**Which biaxial strain in the (001) plane brings Si3GeSnC3 (Cm) to the desired mean nearest-neighbour distance**

The task was to determine the biaxial strain in the (001) plane that brings the mean nearest-neighbour distance of Si3GeSnC3 (Cm) to 1.981 Å within 0.001 Å. I used r2SCAN in VASP 6.6.1 for this. As it stands, we can compute results at 0, +0.75, +1.5 and +2.25 % and at no other settings.

The starting point was 0 %, where the result was 1.976 Å. It is known that stretching a crystal usually moves its atoms apart. As the value was too low, the next run used +1.5 %, and the result was 1.986 Å. On a straight line through the two latest runs, the target falls at about +0.75 %. The run at +0.75 %, the closest available, gave 1.981 Å. As this is within the tolerance, no further runs were needed. The search took three runs in total.